At which thickness of a film with (001) faces does the minimum direct gap of NaH (rock salt) reach 4.32 eV, give or take 0.01 eV? Calculations with LDA in FLEUR MaX-R8.1 can answer that. For the geometry, an earlier relaxation with r2SCAN was used. Only 7.2, 9.6, 11.9 and 14.3 Å are available as settings for the runs.

At 11.9 Å, the first calculation comes out at 4.12 eV. That is too low, and a single run does not show which way to go, so the next run is at 9.6 Å. It gives 4.22 eV. The value is heading toward the target but falls short, so we push on to 7.2 Å, which gives 4.32 eV. With this result inside the tolerance, the search is complete after three runs.